Matching a wanted mean nearest-neighbour distance within crystals that contain aluminium

The mean nearest-neighbour distance of 16 crystals that contain aluminium is to be calculated with RPBE in VASP, one candidate at a time, until one meets 2.635 Å within 0.030 Å.

The mean atomic mass is already known for every candidate and is listed in the table below.

<table>
<tr><th>candidate</th><th>structure</th><th>mean atomic mass (u)</th></tr>
<tr><td>AlRu</td><td>CsCl type</td><td>64</td></tr>
<tr><td>Ti2TaAl5</td><td>P4/mmm</td><td>51</td></tr>
<tr><td>NbAl2</td><td>P6_222</td><td>49</td></tr>
<tr><td>AlGaPN</td><td>P-6m2</td><td>35</td></tr>
<tr><td>AlAs</td><td>rock salt</td><td>51</td></tr>
<tr><td>AlGaCo2</td><td>P4/mmm</td><td>54</td></tr>
<tr><td>Ba2TaAlO6</td><td>Fm-3m</td><td>58</td></tr>
<tr><td>AlCo</td><td>P4/nmm</td><td>43</td></tr>
<tr><td>Mn3AlC</td><td>Pm-3m</td><td>41</td></tr>
<tr><td>Al5InN6</td><td>P31m</td><td>28</td></tr>
<tr><td>Hf3Ti3Al2Au</td><td>Amm2</td><td>103</td></tr>
<tr><td>LaYAl2O6</td><td>R32</td><td>38</td></tr>
<tr><td>AlBN2</td><td>P3m1</td><td>16</td></tr>
<tr><td>SrTiAl2O6</td><td>I-42m</td><td>29</td></tr>
<tr><td>Ti2AlMoC2</td><td>P6_3mc</td><td>40</td></tr>
<tr><td>Al4AsP3</td><td>P-43m</td><td>34</td></tr>
</table>

Earlier results for crystals that contain aluminium show that those with a higher mean atomic mass mostly have a larger mean nearest-neighbour distance, and this guided the choice of candidates. Starting with Ba2TaAlO6, the calculated mean nearest-neighbour distance is 2.192 Å. To raise the result, we choose a crystal with a higher mean atomic mass, AlRu at 64 u, which gives 2.615 Å. This is the crystal that was sought, and the search ends here.